**Adjusting the pressure until LiC (Immm) has the wanted volume per atom**

For LiC (Immm), I look for the pressure at which the volume per atom comes to 11.1 Å³, within 0.1 Å³, using PBE+D3 in SIESTA. I can run the calculations at 0, 2, 4 and 8 GPa and at no other settings.

The first result, at 0 GPa, is 11.6 Å³. So far the value comes out too high. I choose 4 GPa next because pressure lowers the volume per atom, and it gives 10.6 Å³. From the last two runs, a linear estimate gives about 2.0 GPa. The nearest available setting is 2 GPa, and there I get 11.1 Å³. This meets the target 11.1 Å³ within the tolerance, so no further runs are needed.